Task: find the biaxial strain in the (001) plane at which the minimum direct gap of Si2N2O (Cmc2_1) reaches 5.67 eV, within 0.02 eV. Calculations use PBE in GPAW with local orbitals. Structures used here come from an earlier relaxation with LDA. Runs can only be made at the following settings: -3, -2, -1 and 0 %.

The initial calculation is made at 0 % and returns 5.37 eV. With −1 %, the next run gives 5.52 eV. This follows from the first run, which used the outermost setting and returned a value that was too low, so only one side of the range was left to search. Fitting a straight line to the last two results puts the target near −2.0 %. A run at −2 %, the nearest available setting, yields 5.68 eV. This is within tolerance of the target, and the search ends.